Among 9 crystals of space group P-3m1 that contain tin, a crystal with a Young's modulus of 59.4 GPa within 5.0 GPa is sought. The Young's modulus is obtained for one candidate after another from SevenNet-0 calculations in SevenNet.

The following table summarises the formation energy of the candidates, taken from earlier calculations.

| candidate | formation energy (eV/atom) |
|---|---|
| Cd2SnSe3 | -0.4752 |
| Ba3Ru2SnO9 | -1.8935 |
| Sn3TeSe2 | -0.4028 |
| Sc9InSn2B3 | -0.5736 |
| Ba3Nb2SnO9 | -2.6026 |
| Ti6AlSn | -0.3385 |
| Co2NiSn6 | -0.1239 |
| Ba3Ti2SnO9 | -2.8352 |
| CuAu5Sn6 | -0.1708 |

Within crystals of space group P-3m1 that contain tin, earlier results show a lower Young's modulus for most of those with a higher formation energy. This serves as a guide in choosing among the candidates. The search begins with Ti6AlSn. Its Young's modulus is calculated as 49.5 GPa. Since the result falls short of the target, the next candidate should have a lower formation energy. This is Cd2SnSe3 (-0.4752 eV/atom), which gives 58.2 GPa. This crystal matches the target of 59.4 GPa within the tolerance. The search ends after two runs.